Aim: find which of 12 crystals of space group P3m1 that contain oxygen has a formation energy of −0.964 eV/atom, within 0.060 eV/atom. The formation energy is calculated with rev-vdW-DF2 in VASP 6.6.1, one candidate at a time. The candidates, with their known mean atomic mass:

```
candidate,mean atomic mass (u)
ZnSnPb2O5,75
ZrZnGe2O5,42
InGe2SbO5,51
Ge2BiSbO5,62
PtSO,81
IrSO,80
AlBCO,16
SiPbCO,66
ZnCd2SnO5,54
CdGe2SnO5,51
Mg2ZnSnO5,35
TiSO,32
```

The choice uses a trend seen before in crystals of space group P3m1 that contain oxygen. Crystals of this kind with a higher mean atomic mass mostly have a higher formation energy. First candidate: SiPbCO. Its formation energy comes out at −0.473 eV/atom. Too high. So the next candidate has a lower mean atomic mass. This is InGe2SbO5, at 51 u. Result: −1.051 eV/atom. A straight line through the last two results puts the target at a mean atomic mass of about 53 u. Of the candidates left, ZnCd2SnO5 comes nearest with 54 u, and it gives −1.169 eV/atom. The result of ZnCd2SnO5 contradicts the rule of thumb. It lies further from the target. The mean atomic mass is not the only factor. The search goes on. As the value is too low, Ge2BiSbO5 is calculated next, its mean atomic mass being higher at 62 u. The result is −0.976 eV/atom. It matches −0.964 eV/atom within the tolerance. The search ends with this crystal.